This section follows a search for the pressure that gives TaB2 (P6/mmm) a mean nearest-neighbour distance of 2.001 Å, within 0.001 Å, the mean nearest-neighbour distance being calculated with PBE in CP2K. Runs are possible at no settings other than 0, 3, 6 and 9 GPa, so the question can be answered only to within the spacing of this set.

Starting at 3 GPa, one obtains 1.995 Å. It is known that pressure usually brings the atoms closer together. With the current value too low, this fixes the side on which the search must continue, and the run with 0 GPa returned 2.001 Å. The result falls within the tolerance of the target, and the search is complete after two runs.